For Zn2HgTe2Se (P3m1), we look for the biaxial strain in the (0001) plane at which the band gap equals 0.554 eV within a tolerance of 0.008 eV. The answer is found by running PBEsol0 calculations in PySCF 2.15.1 at several settings. The crystal structures used here had already been relaxed with PBEsol before these calculations were run. Because runs are possible only at -3.6, -2.4, -1.2 and 0 %, any setting outside this list lies beyond what the data set can address.

Starting at 0 %, the value obtained is 0.452 eV.

The search began at one end of the settings, where the result turned out too low. Only one direction was left open after that, and the following run, at -1.2 %, gave 0.499 eV.

A linear estimate from the last two runs places the target near -2.6 %, so the next run is made at the nearest available setting, -2.4 %. It yields 0.557 eV.

This meets the target of 0.554 eV within the tolerance, and the search stopped after three runs in total.

Each run mentioned in this section appears in the table below, arranged in the order of execution.

```
strain (%)  band gap (eV)
0                   0.452
-1.2                0.499
-2.4                0.557
```